At which biaxial strain in its plane does the maximum zone-centre phonon frequency without LO shift of Sb2TeSe2 (single layer) come to 187.06 cm⁻¹, to within 1.00 cm⁻¹? Calculations with LDA in CP2K are used to answer this. Calculations are available only at the following settings: -1.5, 0, +1.5 and +3 %.

The first run, at 0 %, gives 200.71 cm⁻¹. This is above the target. Since a single run does not show which direction to take, a second run is made at +3 %. It gives 187.28 cm⁻¹. This is close enough to the target of 187.06 cm⁻¹ to satisfy the tolerance. The search therefore ends, having required two runs.